Runs with PBE+D3(BJ) in VASP determine the biaxial strain in the (010) plane at which SnO (Pmn2_1) has a volume per atom of 18.78 Å³, within 0.03 Å³. Only the settings -0.5, 0, +0.5 and +1 % are available for this search.

The initial setting is 0 %, and the result is 18.54 Å³. The value so far is too low. Since stretching a crystal usually gives it more volume, the search moves to +0.5 %, which gives 18.68 Å³. The last two runs, joined by a straight line, point to about +0.86 %. The search takes +1 %, the nearest available, and obtains 18.83 Å³. The settings +0.5 % and +1 % are neighbours, and the target of 18.78 Å³ lies between their results, but neither result falls within the tolerance. The closest is +1 %, with 18.83 Å³. A straight line between the two results reaches the target at about +0.83 %.